### Finding the thickness of a film with (11-20) faces at which NbAlN2 (R-3m) reaches a set work function

At which thickness of a film with (11-20) faces does the work function of NbAlN2 (R-3m) reach 4.145 eV, within 0.007 eV? LDA calculations in GPAW 26.7.0 answer this. No setting other than 4.3, 5.7, 7.2 and 8.6 Å can be run.

A first calculation at 5.7 Å returns 4.128 eV. Below the target, and with one run the way to go is unclear. The run at 8.6 Å gives 3.836 eV. The change went the wrong way, so the next run is at 4.3 Å, on the opposite side, yielding 4.145 eV. That result meets the target of 4.145 eV within the tolerance. The search stops after three runs.